**Finding a crystal with a target minimum direct gap among crystals that contain platinum**

This search asks which of 8 crystals that contain platinum reaches a minimum direct gap of 4.6 eV, with a tolerance of 0.1 eV. The calculations use HSE06@PBE in GPAW and treat the candidates one by one. The geometry of each crystal was taken from a previous relaxation, which used LDA as its method. Before calculating anything, we collect the known mean atomic mass of every candidate in a table.

<table>
<tr><th>candidate</th><th>structure</th><th>mean atomic mass (u)</th></tr>
<tr><td>K2PtBr6</td><td>Fm-3m</td><td>84</td></tr>
<tr><td>SrCaPt3O8</td><td>R3m</td><td>65</td></tr>
<tr><td>CaMgPt3O8</td><td>R3m</td><td>60</td></tr>
<tr><td>PdPtSe2S2</td><td>P2_1/c</td><td>87</td></tr>
<tr><td>Sr3MgPtO6</td><td>R-3c</td><td>53</td></tr>
<tr><td>CaPt3PbO8</td><td>R3m</td><td>74</td></tr>
<tr><td>BaCaPt3O8</td><td>R3m</td><td>69</td></tr>
<tr><td>K2PtS2</td><td>Immm</td><td>67</td></tr>
</table>

A helpful pattern comes from earlier results for crystals that contain platinum: when the mean atomic mass is higher, the minimum direct gap is mostly smaller. We use this to decide where to look. For BaCaPt3O8, the first candidate, the result is 2.3 eV. To bring the value up toward the target, we pick a crystal with a lower mean atomic mass, namely Sr3MgPtO6 with 53 u. It yields 4.6 eV. With this result we have found the crystal we were after, and no further calculations are needed. In total, the search for 4.6 eV took two runs.